For Y2Br3N (Ibam), the question is what pressure gives a lattice parameter b of 13.302 Å, within 0.010 Å. Runs at different settings were calculated in VASP with r2SCAN. It should be kept in mind that runs are possible only at 0, 1.5, 3 and 4.5 GPa.

The search starts at 0 GPa, where the result is 13.421 Å.

Because pressure usually shortens the lattice parameters, and the value at this point is too high, it makes sense to move to 1.5 GPa. This run gave 13.306 Å.

With this value inside the tolerance, the search is finished.